Search over strain along [100] under uniaxial stress for the mean nearest-neighbour distance of AlGa2InAs4 (P-4m2)

For AlGa2InAs4 (P-4m2), the strain along [100] under uniaxial stress is sought at which the mean nearest-neighbour distance equals 2.4581 Å to within 0.0010 Å. The runs are done with PBEsol in the unnamed plane-wave code. Runs are available only at -3.6, -2.4, -1.2 and 0 %.

A first calculation at 0 % yields 2.4803 Å. It is known that stretching a crystal usually moves its atoms apart. The value so far being too high, -1.2 % was chosen next and gave 2.4737 Å. A straight line through the last two runs reaches the target at about -4.0 %. The nearest available setting, -3.6 %, gives 2.4585 Å. The value is close enough to the target, so no further run is needed. The search took three runs.